At which biaxial strain in the (001) plane does the density of ZnO (rock salt) come to 6.719 g/cm³, within 0.009 g/cm³? We run PBE+D3(BJ) calculations in CP2K to find out. At present the workflow accepts just the settings -1.6, -0.8, 0, +0.8 and +1.6 %.

We begin with a run at −1.6 %, which gives 6.850 g/cm³. The current value is too high, and stretching a crystal usually lowers its density. The next run therefore uses 0 % and returns 6.764 g/cm³.

The last two runs define a straight line that meets the target at roughly +0.84 %. We take +0.8 %, the nearest available setting, and obtain 6.719 g/cm³. This lies within the tolerance, and the search closes after three runs.